**Searching calcium-doped crystals that contain oxygen for a wanted change in volume per atom**

Which of 12 calcium-doped crystals that contain oxygen has a change in volume per atom of 1.0 %, within 0.2 %? We calculate the change in volume per atom for one candidate at a time with PBEsol in the unnamed plane-wave code. From earlier calculations, the distance to the site's neighbours of each candidate is already known, and the table below lists these values.

| candidate | crystal structure | defect | mean distance to neighbours (Å) |
|---|---|---|---|
| La2MgMnO6 | R-3 | Ca-doped, cell of 40 atoms | 2.1735 |
| YTaO4 | P2/c | Ca-doped, cell of 24 atoms | 2.4150 |
| IrO2 | P4_2/mnm | Ca-doped, cell of 24 atoms | 2.1548 |
| ZrO2 | P4_2/nmc | Ca-doped, cell of 48 atoms | 2.2769 |
| BaO | NiAs type | Ca-doped, cell of 36 atoms | 2.5210 |
| YNbO4 | P2/c | Ca-doped, cell of 24 atoms | 2.4092 |
| KSbO3 | R-3 | Ca-doped, cell of 40 atoms | 2.5693 |
| LiNbO3 | R3c | Ca-doped, cell of 40 atoms | 2.3561 |
| SrLu2O4 | Cmcm | Ca-doped, cell of 28 atoms | 2.4827 |
| LaY3O6 | P3m1 | Ca-doped, cell of 40 atoms | 2.2841 |
| BaNb4O6 | P4/mmm | Ca-doped, cell of 44 atoms | 2.8839 |
| Ba2NbFeO6 | P4/mmm | Ca-doped, cell of 30 atoms | 2.8091 |

Previous results for calcium-doped crystals that contain oxygen point to a simple trend, in which those with a larger distance to the site's neighbours mostly have a smaller change in volume per atom. The choice of candidates follows this trend.

For the first candidate, Ca-doped IrO2, the calculation gives 3.7 %.

The value is too high. Ca-doped SrLu2O4 has a larger distance to the site's neighbours, namely 2.4827 Å, so it comes next, giving -1.2 %.

Going by a linear estimate through the last two results, the target lies at a distance to the site's neighbours near 2.3355 Å. Among the remaining crystals, Ca-doped LiNbO3 is closest with 2.3561 Å, and it gives 3.1 %.

From the last two results, a straight line reaches the target at a distance to the site's neighbours of about 2.4179 Å. We take Ca-doped YTaO4 (2.4150 Å), the nearest remaining candidate, and get 0.7 %.

Drawing a straight line through the last two points, we expect the target at a distance to the site's neighbours of roughly 2.4076 Å. Ca-doped YNbO4, with 2.4092 Å, is nearest among those left. Its result is 0.9 %.

Its value matches the target of 1.0 % within the tolerance, so this is the crystal the search was meant to find.